At which share of In replaced by Al does the band gap of GaIn3AsP3 (Cm) reach 2.131 eV, within 0.050 eV? Calculations with HSE06+D3(BJ) in the unnamed plane-wave code answer this question. With PBE, the crystal structures had been relaxed prior to the calculations reported here. At present, runs can be set up at 0, 33.3, 66.7 and 100 % only.

With the first setting, 0 %, the value is 0.929 eV. A value that is too low, from a first run at an extreme setting, leaves settings on one side only. Next in line was 33.3 %, which gave 1.505 eV. Drawing a straight line through the last two results puts the target near 69 %, so the next run is at 66.7 %. It gives 2.112 eV. The target of 2.131 eV is met within the tolerance, and no further runs are needed.